The aim is to find the strain along [010] under uniaxial stress at which the volume per atom of MoAs (Pnma) equals 16.18 Å³ to within 0.01 Å³. Calculations were performed with r2SCAN+rVV10 in the unnamed plane-wave code. The computed settings are restricted to -0.75, 0, +0.75 and +1.5 %.

A first run was made at 0 %. It gives 16.12 Å³. It is known that stretching a crystal usually gives it more volume. As the value so far is too low, the next run used +1.5 % and yielded 16.24 Å³. From a straight line through the previous two runs, the target is expected at about +0.75 %. The next run was therefore made at +0.75 % and gives 16.18 Å³. This is within the tolerance, and the search ends after three runs.